Calculations with PBE in VASP determine the net spin moment per atom of 12 films with (11-20) faces, one at a time, until one comes to 1.739 μB, within 0.060 μB. The table lists the mean nearest-neighbour distance of each candidate from earlier calculations.

| candidate | crystal structure | film | mean nearest-neighbour distance (Å) |
|---|---|---|---|
| Mn2BiSb(11-20) | P-6m2 | 8.4 Å | 2.745 |
| Mn2TeS(11-20) | R3m | 4.2 Å | 2.437 |
| CoAg(11-20) | R-3m | 8.1 Å | 2.506 |
| NiPd(11-20) | R-3m | 4.0 Å | 2.498 |
| AlCo(11-20) | R-3m | 4.1 Å | 2.417 |
| Ta2VN3(11-20) | – | 9 Å, V at the surface | 2.118 |
| NiPt(11-20) | R-3m | 5.4 Å | 2.527 |
| TiNbN2(11-20) | P-6m2 | 7.3 Å | 2.078 |
| V3Cr2B10(11-20) | – | 8 Å, Cr at the surface | 1.896 |
| MnNiAs2(11-20) | – | 7 Å, Mn at the surface | 2.417 |
| Ni(11-20) | hcp | 6.2 Å | 2.395 |
| FeCoNi(11-20) | P3m1 | 8.0 Å | 2.394 |

For films with (11-20) faces, earlier results link the mean nearest-neighbour distance to the net spin moment per atom: where the mean nearest-neighbour distance is larger, the net spin moment per atom is mostly larger. The choice of candidates follows this.

First, V3Cr2B10(11-20) is calculated: 0.169 μB. The target lies above this value, so FeCoNi(11-20), at a larger mean nearest-neighbour distance of 2.394 Å, is calculated next: 1.701 μB. This crystal satisfies the target, and no further candidates are needed.